Goal: a shear modulus of 5 GPa, to within 1 GPa. The candidates are 13 crystals that contain tellurium. PBEsol calculations in VASP are run for one at a time.

From earlier calculations, we already have the volume per atom for each candidate:

| candidate | volume per atom (Å³) |
|---|---|
| Cu2HgSiTe3S (Cm) | 25.04 |
| NaInTe2 (R-3m) | 29.66 |
| Al2TeC (P-4m2) | 18.65 |
| HgCdTe2 (P3m1) | 34.48 |
| Cd4TeSeS2 (I-4) | 27.78 |
| In2CdTe4 (I-4) | 34.51 |
| LaPb3Te4 (Pm-3m) | 33.79 |
| Rb2HgSnTe4 (I-42m) | 35.21 |
| AlInCu2Te4 (I-4) | 28.23 |
| Mg3CdTeS3 (P3m1) | 25.49 |
| Cd4TeS3 (Pmm2) | 26.89 |
| K3SbTe4 (I-43m) | 37.05 |
| Hg3TeSeS (Imm2) | 29.58 |

For crystals that contain tellurium, earlier results help. When the volume per atom is larger, the shear modulus is mostly lower. The choice follows this trend.

For NaInTe2, the first candidate, the calculation gives 18 GPa. Above target, so the search turns to a larger volume per atom. K3SbTe4 has 37.05 Å³ and gives 4 GPa. Close enough. This is the crystal with a result near 5 GPa, and no more candidates are needed.